# Screening crystals with the fluorite structure by lattice parameter a

We have 8 crystals with the fluorite structure and want one whose lattice parameter a is 7.1681 Å, give or take 0.0800 Å. We calculate the lattice parameter a for one candidate after another with LDA in ABINIT.

We start with what we have, the mean atomic mass of every candidate:

\begin{tabular}{lr}
\hline
candidate & mean atomic mass (u) \\
\hline
ZrO2 & 41.07 \\
SrCl2 & 52.84 \\
SrBr2 & 82.48 \\
SrI2 & 113.81 \\
SrF2 & 41.87 \\
CdF2 & 50.14 \\
ZrS2 & 51.78 \\
TiSi2 & 34.68 \\
\hline
\end{tabular}

Earlier results for crystals with the fluorite structure show that those with a higher mean atomic mass mostly have a larger lattice parameter a. We use that to pick which candidate to try.

Our first calculation, for ZrO2, gives a lattice parameter a of 5.0243 Å.

Since we're below the target, we try SrI2, with its higher mean atomic mass of 113.81 u. It gives 7.7850 Å.

Too high. We move to a lower mean atomic mass and take SrBr2, whose mean atomic mass is 82.48 u. It gives 7.1882 Å.

That is the one we want, so we stop the search after three runs.